### Crystals of space group P4/mmm that contain tungsten: locating a crystal with a prescribed elastic constant C44

From 11 crystals of space group P4/mmm that contain tungsten, a crystal with an elastic constant C44 of 149 GPa, within 3 GPa, was sought. Each candidate was calculated individually with SevenNet-l3i5 in SevenNet. Previously calculated values of the formation energy for the candidates are summarised below.

```
candidate  formation energy (eV/atom)
HfWCN                           -0.56
Co7W                            -0.04
TaAl5CuW                        -0.19
BaCaW2S6                        -0.81
CoWSi4                          -0.28
CrAl5CuW                        -0.17
ZrAl6W                          -0.35
NbAl5CuW                        -0.21
TiAl6W                          -0.32
TiAl5CoW                        -0.24
ZnAlW2                           0.16
```

Among crystals of space group P4/mmm that contain tungsten, earlier results showed that the elastic constant C44 was mostly higher where the formation energy was higher, and candidates were chosen accordingly. For TiAl5CoW, the first crystal calculated, the result was 56 GPa. Since the value fell short of the target, the next candidate had a higher formation energy. This was Co7W (-0.04 eV/atom), which gave 148 GPa. With this result, the crystal that was looked for had been found.